### Biaxial strain in the (001) plane and the density of FeNi6Pd (P4/mmm)

The runs below seek the biaxial strain in the (001) plane at which FeNi6Pd (P4/mmm) has a density of 9.46 g/cm³, within 0.01 g/cm³. All of them were carried out with PBEsol in VASP. Calculations in this data set can be run only at 0, +1.5, +3 and +4.5 %, and no intermediate settings are available.

The first run, at +4.5 %, gives 9.38 g/cm³.

The value so far was too low, and since stretching a crystal usually lowers its density, the search moved to +3 %, which gave 9.46 g/cm³.

As this lies within the tolerance of the target, the search ended at this point.